Runs with rVV10 in the unnamed code are used to find the biaxial strain in the (100) plane at which In4Te3S3 (C2/m) reaches a density of 5.402 g/cm³. A deviation of up to 0.007 g/cm³ is accepted. The settings available for runs are -2, -1, 0, +1 and +2 %, and no others.

The search begins with a run at 0 %, which gives 5.430 g/cm³. So far the result is too high. Since stretching a crystal usually lowers its density, the next run uses +2 %. The result is 5.375 g/cm³. The last two runs, joined by a straight line, hit the target near +1.0 %. The closest available setting is +1 %, which gives 5.401 g/cm³. This result meets the target. The search stops after three runs.

The runs appear below in the order in which they were carried out.

\begin{tabular}{lr}
\hline
strain (\%) & density (g/cm³) \\
\hline
0 & 5.430 \\
2 & 5.375 \\
1 & 5.401 \\
\hline
\end{tabular}